### Finding the pressure at which NbV2Si6 (C222) reaches a wanted mean nearest-neighbour distance

The task is to find the pressure that brings the mean nearest-neighbour distance of NbV2Si6 (C222) to 2.484 Å within 0.001 Å. I use PBEsol in GPAW for each run. I can only carry out calculations at 0, 2, 4 and 6 GPa and at no other setting.

My first calculation is at 0 GPa, and the result is 2.493 Å. So far the value is too high. From physics, pressure usually brings the atoms closer together. I therefore continue with 4 GPa, and the result is 2.477 Å. The straight line through the last two runs crosses the target at about 2.2 GPa. I therefore calculate at 2 GPa, the nearest setting, which yields 2.484 Å. The result lies within the tolerance, and I end the search.